Finding the pressure that gives Lu4Ti3O12 (R-3) a set density

At which pressure does the density of Lu4Ti3O12 (R-3) come to 8.704 g/cm³, within 0.070 g/cm³? We find out with rev-vdW-DF2 in CP2K 2026.2. Our data set gives results at 0, 4, 8 and 16 GPa only.

The search starts at 0 GPa, with a result of 8.159 g/cm³. Here pressure raises the density. Our result is too low, so 4 GPa is the sensible next step. It yields 8.364 g/cm³.

The linear estimate from the last two runs is about 10.6 GPa. The nearest setting we can use is 8 GPa. The result is 8.543 g/cm³. The direction is right, the step too short. At 16 GPa the result is 8.886 g/cm³. We find no suitable setting. The target of 8.704 g/cm³ falls between the results for the neighbouring settings 8 GPa and 16 GPa. Both lie outside the tolerance. Of the two, 8 GPa comes closest with 8.543 g/cm³. Interpolating in a straight line, we estimate the target at about 11.8 GPa.